Which of 12 crystals that contain nitrogen has an elastic constant C33 of 351.81 GPa, to within 20.00 GPa? The elastic constant C33 is calculated with PBEsol in the unnamed plane-wave code, one candidate at a time. For each candidate the volume per atom has been calculated before, and the values are listed in the table.

\begin{tabular}{lr}
\hline
candidate & volume per atom (Å³) \\
\hline
TiNbCN (P4mm) & 10.231 \\
Li5ZrAs2N (P4/mmm) & 14.906 \\
GaIn4N5 (R-3m) & 11.921 \\
Ta3VN4 (P-6m2) & 10.122 \\
Zr3CN (R-3) & 14.573 \\
BePbN2 (I-42d) & 11.770 \\
AlIn3As3N (P3m1) & 23.368 \\
Ta2N (P-31m) & 13.097 \\
ZrNbN (P3m1) & 14.565 \\
Ti2MoCN2 (P3m1) & 9.631 \\
MgSiN2 (I-42d) & 10.608 \\
Hf3C2N (P-3m1) & 11.990 \\
\hline
\end{tabular}

For crystals that contain nitrogen, earlier results indicate that the elastic constant C33 is mostly lower where the volume per atom is larger. We let this steer the search. Starting with Li5ZrAs2N, the calculation gives 212.72 GPa. To bring the value up, we move to Hf3C2N, whose volume per atom of 11.990 Å³ is smaller. Its result is 503.89 GPa. A linear estimate from the last two results points to a volume per atom of roughly 13.513 Å³. Among those not yet tried, Ta2N lies nearest with 13.097 Å³, and we obtain 500.22 GPa. That is too high, so we turn to a crystal with a larger volume per atom: Zr3CN, whose volume per atom is 14.573 Å³. It gives 348.62 GPa. This is the crystal that meets the target of 351.81 GPa, and we stop after four runs.